Looking through films that contain tin for the target ionisation energy

This search covers 16 films that contain tin. The aim is an ionisation energy of 6.33 eV, within 0.09 eV, calculated with r2SCAN in VASP, one crystal after another.

Earlier calculations give the mean nearest-neighbour distance for each candidate, listed in the table below.

```
candidate          crystal structure    film  mean nearest-neighbour distance (Å)
HfSnO4(100)                     C2/m  15.8 Å                                2.046
Cs2SnBr6(111)                  Fm-3m  12.5 Å                                2.893
Sn2SbBr(11-20)                 P-6m2   4.3 Å                                2.912
Zn2SnO4(010)                    Pbam  14.6 Å                                1.943
Cd2Sn3O8(100)                   C2/m  10.6 Å                                2.074
SnSiO4(100)                  P-42_1m   4.5 Å                                1.684
PbSnS2(010)                     Amm2   8.1 Å                                2.623
GeSnTe2(010)                      Cm   6.4 Å                                2.750
BaAg2SnS4(010)                  I222  10.7 Å                                2.516
TiSnS4(110)                     Imma   5.0 Å                                2.349
ZnSnO3(0001)                     R-3   9.4 Å                                1.978
SnO2(001)                   P4_2/mnm   4.8 Å                                1.968
SnPb2Te2Se(11-20)              P-3m1   4.4 Å                                2.887
GeSn2Te2Se(11-20)               P3m1   4.3 Å                                2.763
SnSe(110)                  rock salt  12.6 Å                                2.776
CdSnAs2(110)                   I-42d   4.3 Å                                2.559
```

The choice follows a trend from earlier results: in films that contain tin, the mean nearest-neighbour distance and ionisation energy mostly move in opposite directions, so a larger mean nearest-neighbour distance points to a lower ionisation energy.

Starting candidate PbSnS2(010). Result: 5.40 eV. We need a higher value and turn to TiSnS4(110), with a smaller mean nearest-neighbour distance of 2.349 Å. It returns 6.27 eV. TiSnS4(110) yields 6.27 eV, close enough to 6.33 eV. Done after two runs.